To find which of 11 crystals that contain oxygen has a band gap of 2.893 eV within 0.100 eV, I calculated the band gap for one candidate at a time with revPBE+D3(BJ) in CP2K. Before these calculations, the structures had been relaxed with a different method, PBEsol.

For each candidate the mean atomic mass is already available:

| candidate | structure | mean atomic mass (u) |
|---|---|---|
| SrSO3 | P2_1/m | 33.54 |
| CdAl2O4 | spinel | 32.91 |
| Ga2O3 | C2/m | 37.49 |
| In2O3 | R-3c | 55.53 |
| La2AlGaO6 | I4/m | 47.05 |
| Ba8Bi4H2O | I4/mmm | 130.17 |
| Ba8Sb4H2O | I4/mmm | 106.91 |
| In2O3 | Pbcn | 55.53 |
| Sr2SeSO6 | Pm | 38.23 |
| SiGeO4 | I4_1md | 27.45 |
| GaAgO2 | I-42d | 52.40 |

Among crystals that contain oxygen, a higher mean atomic mass has mostly gone together with a smaller band gap in earlier results, and we can use that to pick candidates.

The first candidate is Ga2O3, and its band gap comes out at 2.340 eV.

That is too low, so the next candidate should have a lower mean atomic mass: SiGeO4, with 27.45 u. It gives 2.938 eV.

So this crystal is the one, found after two runs.